## Finding the biaxial strain in the (110) plane that gives Ni3Pt (Cu3Au type) a chosen strain normal to the plane

The target is a strain normal to the plane of 0.94 % for Ni3Pt (Cu3Au type), within 0.20 %, and the variable to adjust is the biaxial strain in the (110) plane. Each run was a calculation with MEAM in LAMMPS. It should be said that runs could only be carried out at -2, -1, +1 and +2 %, and no intermediate settings were considered.

The first run, at +2 %, gives −1.44 %.

It is known that a crystal that is stretched in a plane usually gets thinner across it. As the result up to this point was too low, this pointed towards −1 %, which gave 0.88 %. This lies close enough to the target of 0.94 %, and the search was therefore stopped after two runs.